At which biaxial strain in the (001) plane does the volume per atom of Ba3ZrHf2O9 (P4/mmm) reach 14.85 Å³, within 0.02 Å³? This is answered with PET-OMat-S calculations in UPET 0.3.1. The calculations are limited to -0.5, 0, +0.5 and +1 %, and no other settings are possible.

Starting at 0 %, the value comes out as 14.95 Å³.

So far the result is too high. From physics we know that stretching a crystal usually gives it more volume. Following that, the next run is at -0.5 %, which gives 14.84 Å³.

Since this lies within the tolerance, the setting is accepted and the search ends.

If the runs are interpolated, the value 14.85 Å³ is reached at roughly -0.455 %.